Among 12 crystals of four elements, which one reaches a minimum direct gap of 1.200 eV within 0.100 eV? The minimum direct gap is calculated for a single candidate at a time, using r2SCAN in VASP 6.6.1. The table below gives the mean nearest-neighbour distance for each candidate, as obtained in earlier calculations.

| candidate | structure | mean nearest-neighbour distance (Å) |
|---|---|---|
| GaIn4BN6 | P3 | 1.87 |
| LuScAl2O6 | P2_1/c | 1.84 |
| Li2NbBiO6 | Fm-3m | 2.14 |
| Zn4SiSn3P8 | C2 | 2.36 |
| Mg2Zn3TeS4 | R3m | 2.39 |
| YCd2PC | P4mm | 2.38 |
| ZrSi2GeO8 | P-1 | 1.81 |
| Ba3AsPO8 | R3m | 1.86 |
| Zn3Be2HgS6 | P3m1 | 2.24 |
| Ga5SbAs2P2 | Imm2 | 2.44 |
| Zn2CdHg2S5 | Imm2 | 2.41 |
| YSc2InN4 | Cmmm | 2.31 |

Among crystals of four elements, a larger mean nearest-neighbour distance has mostly gone together with a smaller minimum direct gap in earlier results. This helps us decide which candidate to try. Mg2Zn3TeS4 goes first, with a minimum direct gap of 0.695 eV. That is too low, so next comes a crystal with a smaller mean nearest-neighbour distance: YSc2InN4, whose mean nearest-neighbour distance is 2.31 Å. It gives 1.159 eV. The value agrees with the target within the tolerance, and the search is complete after two runs.